# Search of crystals of three elements for a specified value of shear modulus

Calculations with PET-OMat-S+D3(BJ) in UPET are carried out on 12 crystals of three elements, one at a time, to find one with a shear modulus of 49 GPa, within 5 GPa. Earlier calculations provide the volume per atom for every candidate, as summarised in the following table.

| candidate | structure | volume per atom (Å³) |
|---|---|---|
| Si3GeC4 | P3m1 | 10.67 |
| Cd2HgTe3 | P3m1 | 34.88 |
| NbRuP | half-Heusler | 16.28 |
| CsZnAs | P-6m2 | 30.46 |
| Mg3ZnO4 | Pm-3m | 9.50 |
| LiGaC | half-Heusler | 9.92 |
| NbGaC2 | P6_3mc | 13.51 |
| Sn2Se3S | Cm | 25.06 |
| TiCoBi | half-Heusler | 17.61 |
| K8SeS3 | Pm-3m | 33.93 |
| SnPbO2 | P4mm | 18.44 |
| MgMnSe2 | Cm | 25.22 |

The selection of candidates is guided by earlier results for crystals of three elements, in which a larger volume per atom mostly goes with a lower shear modulus.

The first calculation is carried out for LiGaC and yields a shear modulus of 127 GPa.

The value lies above the target. The search therefore moves to MgMnSe2, whose volume per atom of 25.22 Å³ is larger, and obtains 13 GPa.

On a linear estimate from the last two results, the target corresponds to a volume per atom of about 20.39 Å³. The candidate nearest to this is SnPbO2, at 18.44 Å³, and the calculation gives 25 GPa.

Being below the target, this result points to a crystal with a smaller volume per atom. NbGaC2, whose volume per atom is 13.51 Å³, gives 50 GPa.

The value agrees with the target of 49 GPa within the tolerance, so this crystal is the one being looked for.